Tuning the in-plane stress of Y6ScGaN8 (P2/m) by biaxial strain in the (001) plane

At which biaxial strain in the (001) plane does the in-plane stress of Y6ScGaN8 (P2/m) reach -8.451 GPa, within 1.000 GPa? Calculations with PBEsol in VASP answer this. Runs are possible only at -3, -1.5, +1.5 and +3 %.

We start at +1.5 %. The result is 5.483 GPa. The current value is too high. The next setting follows from physics, because more stretching needs more tensile stress. We choose -1.5 %. It yields -6.098 GPa. Not far enough yet. Continuing in the same direction to -3 % gives -12.816 GPa. Neither -3 % nor -1.5 % gives a result within the tolerance. Their results lie on either side of -8.451 GPa. Of the two, -1.5 % comes closer, with -6.098 GPa. A straight line through both results meets the target at about -2.0 %.